The goal is a minimum direct gap of 0.4 eV, within 0.1 eV. There are 11 crystals that contain nitrogen to choose from, and each is calculated with MS2 in GPAW 26.7.0 only when needed. Structures were not relaxed with the method used here but earlier, with r2SCAN. Each candidate's mean atomic mass is given below. It does not need to be calculated:

<table>
<tr><th>candidate</th><th>structure</th><th>mean atomic mass (u)</th></tr>
<tr><td>ScGa2InN4</td><td>P4mm</td><td>44</td></tr>
<tr><td>Sc2AlBN4</td><td>Pm</td><td>23</td></tr>
<tr><td>HfPbN2</td><td>P4/nmm</td><td>103</td></tr>
<tr><td>AlIn3N4</td><td>Cm</td><td>53</td></tr>
<tr><td>NaNbN2</td><td>R-3m</td><td>36</td></tr>
<tr><td>Al3GaIn2N6</td><td>P3m1</td><td>39</td></tr>
<tr><td>Al5GaN6</td><td>P4/mmm</td><td>24</td></tr>
<tr><td>YSc2InN4</td><td>Cmmm</td><td>44</td></tr>
<tr><td>GaB2N3</td><td>P3m1</td><td>22</td></tr>
<tr><td>GaB2PN2</td><td>P3m1</td><td>25</td></tr>
<tr><td>ScInN2</td><td>P4/mmm</td><td>47</td></tr>
</table>

In earlier results for crystals that contain nitrogen, crystals with a higher mean atomic mass mostly show a smaller minimum direct gap. That is the rule used here to select candidates.

First, Sc2AlBN4 is calculated, giving 2.4 eV. The result is too high, so the search moves to a higher mean atomic mass. For AlIn3N4, with 53 u, the value is 0.4 eV. Since the result lies within the tolerance, the search is over and this crystal is the one sought.